# Finding the biaxial strain in the (001) plane that gives Zr2HfTiO8 (I-4) a target density

Question: at which biaxial strain in the (001) plane does the density of Zr2HfTiO8 (I-4) reach 6.64 g/cm³, within 0.01 g/cm³? Calculations with PBEsol in SIESTA answer it. Runs are possible only at 0, +1, +2 and +3 %.

First run at 0 %: 6.82 g/cm³. Because stretching a crystal usually lowers its density, a value that is too high points to +1 % as the next setting. It gives 6.73 g/cm³. A straight line through the two latest runs hits the target at about +2.0 %. At +2 %, the nearest available setting, the result is 6.64 g/cm³. The result is within tolerance, which ends the search after three runs.